Finding the biaxial strain in the (010) plane that gives AlIn6As6P (Cm) a chosen volume per atom

For AlIn6As6P (Cm) I look for the biaxial strain in the (010) plane at which the volume per atom comes to 27.32 Å³, within 0.04 Å³, using SevenNet-0+D3(BJ) calculations in SevenNet. Runs are possible at -1, 0, +1 and +2 %, and at no other settings.

The first run, at 0 %, gives 27.01 Å³.

I have a value that is too low. Because stretching a crystal usually gives it more volume, the next setting to try is +1 %, and it yields 27.31 Å³. That meets the target 27.32 Å³ within the tolerance, and I stop.